This section describes a search among 11 crystals that contain rubidium for an isotopically pure lattice thermal conductivity at 300 K of 4.49 W/(m K) (tolerance 0.10 W/(m K)). Candidates were calculated sequentially with PBEsol in VASP. Each candidate's transverse speed of sound is already known from earlier calculations, and the values are tabulated as follows.

\begin{tabular}{lr}
\hline
candidate & transverse speed of sound (km/s) \\
\hline
RbScS2 (R-3m) & 3.068 \\
RbLiSe (P4/nmm) & 1.978 \\
RbLaSe2 (R-3m) & 2.033 \\
RbLaS2 (R-3m) & 2.394 \\
RbLuTe2 (R-3m) & 1.752 \\
RbMgF3 (cubic perovskite) & 3.348 \\
RbInTe2 (I4/mcm) & 1.412 \\
RbSnAs (P6\_3mc) & 1.877 \\
RbYS2 (R-3m) & 2.772 \\
RbLaO2 (R-3m) & 2.580 \\
Rb2Se (antifluorite) & 1.460 \\
\hline
\end{tabular}

Earlier results for crystals that contain rubidium show that those with a higher transverse speed of sound mostly have a higher isotopically pure lattice thermal conductivity at 300 K, and this trend was used to guide the choice of candidates.

For RbLaSe2, taken first, the result is 2.49 W/(m K).

The value lies below the target. The next candidate, RbScS2, has a higher transverse speed of sound of 3.068 km/s and yields 4.47 W/(m K).

This is the crystal sought, identified after two runs.